The task is to find the biaxial strain in the (001) plane that brings the minimum direct gap of Si2N2O (Cmc2_1) to 5.34 eV, within 0.04 eV. Calculations with PBEsol in ABINIT 10.8.3 answer it. We restrict the search to -2.4, -1.2, 0, +1.2 and +2.4 %, since the setup allows runs at these settings only.

At 0 %, the first calculation yields 4.95 eV. We are below the target, but one result cannot show the direction. A second run at +2.4 % gives 4.61 eV.

A linear estimate from the last two runs puts the target near −2.8 %. We run the nearest available setting, −2.4 %, and get 5.32 eV. The result matches 5.34 eV within the tolerance, and the search stops after three runs.